Using PBE as run in VASP, calculations are performed for GaBP2 (R3m) at several values of the share of Ga replaced by Al until its density lies within 0.06 g/cm³ of 3.66 g/cm³. Runs can be carried out only at 0, 33.3, 66.7 and 100 %, so the answer has to be found among these settings.

Starting at 33.3 %, the calculation returns 3.30 g/cm³. Because the result is too low and a single run cannot reveal the direction to take, a further calculation follows at 66.7 %. It gives 2.93 g/cm³. A straight line through the last two results reaches the target at about 1 %. The nearest available setting is 0 %, which gives 3.68 g/cm³. With this result the target of 3.66 g/cm³ is met within the tolerance, and the search ends.